## Searching crystals of space group R3m that contain chlorine for a wanted density

Here we have 14 crystals of space group R3m that contain chlorine, and we look for one with a density of 4.447 g/cm³, within 0.200 g/cm³. The density is calculated for one candidate at a time with LDA in SIESTA.

We already have the mean atomic mass for all candidates, as listed here:

```
candidate,mean atomic mass (u)
AuBiNCl,114
Hf2BrN2Cl,83
NbSbCl,83
LiYNCl,36
NiAgAsCl,69
MgCuPCl,39
Zr2BrN2Cl,54
NbBiCl,112
CuBiNCl,80
MgCrPCl,36
NbPCl,53
Ti2BrN2Cl,40
Na3LiICl3,39
AgBiNCl,92
```

We can use a trend seen in earlier results for crystals of space group R3m that contain chlorine. Those with a higher mean atomic mass mostly have a higher density, which tells us where to look.

The first candidate is AgBiNCl, which gives 8.180 g/cm³. The value is above the target. We move to a lower mean atomic mass and pick Ti2BrN2Cl, with 40 u, which gives 4.487 g/cm³. This crystal matches the target of 4.447 g/cm³, so we are done after two runs.